The target is a volume per atom of 24.45 Å³ (within 0.08 Å³) for Ga6SbAs5 (P3m1). Calculations with PBEsol in GPAW 26.7.0 locate the required biaxial strain in the (11-20) plane. Within this study, simulations are restricted to 0, +1.5, +3 and +4.5 %.

We start at 0 % and obtain 23.95 Å³. Physical reasoning sets the next step: stretching a crystal usually gives it more volume. As the value is too low, the search continues at +1.5 % and obtains 24.44 Å³. This lies within the tolerance of the target, so the search ends after two runs.